Calculations with PBEsol in VASP determine the pressure at which the elastic constant C13 of ZrSiO4 (I4_1/amd) comes to 194.13 GPa, within 6.00 GPa. Runs are available only at 0, 5, 10 and 20 GPa.

A first calculation at 10 GPa yields 181.74 GPa. With the result too low and only one run so far, a second is made at 20 GPa: 210.10 GPa. The search ends without a match. The target of 194.13 GPa lies between the results for 10 GPa and 20 GPa, which are adjacent settings. Neither is within the tolerance. The nearer one is 10 GPa, with 181.74 GPa, and linear interpolation puts the target at about 14.4 GPa.